Here I determine, with CHGNet 0.3.0 calculations in the chgnet package, the pressure at which FeCoAgPb (F-43m) has a density of 11.62 g/cm³ within 0.05 g/cm³. I can give results for 0, 3, 6 and 12 GPa only, since these are the settings at which runs are possible.

My first run is at 6 GPa and yields 11.12 g/cm³. So far the result is too low, and pressure raises the density. I therefore tried 12 GPa next and got 11.61 g/cm³. This result is within the tolerance, which ends the search after two runs.